For CdCl2 (R-3m), we seek the pressure that yields a c-axis lattice thermal conductivity at 300 K of 1.9 W/(m K) to within 0.1 W/(m K), by means of PET-MAD-S 1.6+D3(BJ) calculations in UPET. The search is restricted to the discrete settings 0, 1.5, 3 and 6 GPa.

An initial run at 6 GPa yields 3.8 W/(m K). The starting setting lay at the end of the available range and produced a value that was too high. Only settings on one side are thus admissible, and 3 GPa, tested next, gives 2.6 W/(m K). A linear estimate from the two latest runs gives approximately 1.2 GPa. Running at the nearest available setting, 1.5 GPa, yields 1.9 W/(m K). Agreement with 1.9 W/(m K) is thus achieved within the tolerance, concluding the search after three runs.